This experiment searches 9 crystals that contain selenium for a volume per atom of 19.0 Å³, allowing 0.3 Å³ either way. Each candidate is calculated separately with PET-OMat-S, using UPET 0.3.1. The mean atomic mass of each candidate is already known and is listed below.

```
candidate,structure,mean atomic mass (u)
ZnCd2Se3,Cc,87.9
Mg3SeS2,I4/mmm,36.0
Ca2Hg2SeC,P-6,95.4
Mg3Se2S,I-4m2,43.8
CoCu2PbSe4,I-42m,88.6
MnSe2O6,P2_1/c,34.3
Hg7SeS6,Imm2,119.7
Pb2Se3S,R-3m,113.9
MgCdSeS,Cm,61.9
```

In earlier results for crystals that contain selenium, those with a higher mean atomic mass mostly also had a larger volume per atom. This trend is used to decide which candidate to try next.

The first run is for ZnCd2Se3 and gives 27.6 Å³. The value is too high, so the search turns to a lower mean atomic mass: MnSe2O6, at 34.3 u, gives 14.7 Å³. A linear estimate from the last two results places the target near a mean atomic mass of 52.2 u. The closest remaining candidate is Mg3Se2S, with 43.8 u, which yields 25.6 Å³. From the last two points, a straight line suggests a mean atomic mass of about 38.0 u. Among those left, Mg3SeS2 is closest at 36.0 u. Its result is 18.9 Å³. This crystal is the one that was looked for, so the search ends here.